At which strain along [100] under uniaxial stress does the minimum direct gap of HfGeO4 (I4_1/a) reach 5.13 eV, within 0.01 eV? Calculations with r2SCAN+D3(BJ)+SOC in the unnamed code answer this. The structures used here come from an earlier relaxation with r2SCAN. Runs can only be done at -1.2, 0, +1.2 and +2.4 %. Nothing in between is available.

The search begins at -1.2 %, with a result of 5.20 eV. With the first run at an extreme setting giving too high a value, there was only one way to go, and +1.2 % was run next, giving 5.05 eV. The linear estimate from the last two runs puts the target near -0.1 %. We run at 0 %, the closest setting, and obtain 5.13 eV. This lies within the tolerance, and the search ends.